**Searching crystals that contain phosphorus for a target mean nearest-neighbour distance**

Target: a mean nearest-neighbour distance of 1.8578 Å ± 0.0100 Å, sought among 14 crystals that contain phosphorus. Each candidate is a separate PBEsol calculation in Quantum ESPRESSO. The table below gives the known mean atomic mass for every candidate.

| candidate | mean atomic mass (u) |
|---|---|
| AlAgAs2P2 (C2) | 58 |
| Li6PClO5 (F-43m) | 14 |
| HfPtSiP (P4/nmm) | 108 |
| In2PN (Pmc2_1) | 69 |
| AlGaSbP (P3m1) | 62 |
| Ga4SbAs2P (Amm2) | 73 |
| AlGa5SbP5 (P3m1) | 54 |
| Ga2In4Sb3P3 (P3m1) | 88 |
| WP (rock salt) | 107 |
| In4SbAs2P (Amm2) | 95 |
| La4MgP4O (P-43m) | 72 |
| BaPd2AsP (P4mm) | 91 |
| In4BiSbP2 (Cm) | 106 |
| Ba3PN (Pm-3m) | 91 |

The choice was guided by earlier results for crystals that contain phosphorus: where the mean atomic mass is higher, the mean nearest-neighbour distance is mostly larger as well.

Starting with WP, the calculated mean nearest-neighbour distance is 2.4598 Å.

The value is above the target, so AlGa5SbP5 is chosen for its lower mean atomic mass of 54 u. Its result is 2.3795 Å.

As the result exceeds the target, the next candidate has a lower mean atomic mass. Li6PClO5 (14 u) yields 1.8516 Å.

This crystal meets the target within the tolerance, and the search finished after three runs.